## The volume per atom of crystals of two elements and a search for a target value

This search covers 13 crystals of two elements. The target volume per atom is 12.622 Å³, with a tolerance of 0.900 Å³. One candidate at a time is calculated with PBEsol, using SIESTA.

For every candidate, the mean atomic mass is known beforehand. The following table gives it.

```
candidate     structure  mean atomic mass (u)
Zn2Au      antifluorite                   109
NiCu               Pmmn                    61
Bi7As               R3m                   192
GeO2           P4_2/mnm                    35
BaO           rock salt                    77
NbBi             I4_1md                   151
BeCo          CsCl type                    34
Ti2N               R-3m                    37
CrC           rock salt                    32
Cd2Ge3             C2/m                    89
Al2Ge3             Fmmm                    54
AuCl           wurtzite                   116
CaLi          CsCl type                    24
```

Earlier results for crystals of two elements help here. In them, mean atomic mass and volume per atom mostly increase together. The choice of candidate follows from this. The first crystal tried is Al2Ge3. The result is 17.664 Å³. This is above the target. A lower mean atomic mass should help. CrC has a mean atomic mass of 32 u, and its result is 8.198 Å³. The last two results define a straight line. That line reaches the target at a mean atomic mass of about 42 u. Of the candidates left, Ti2N is nearest (37 u). It yields 12.243 Å³. The result lies within the tolerance. So this is the crystal sought.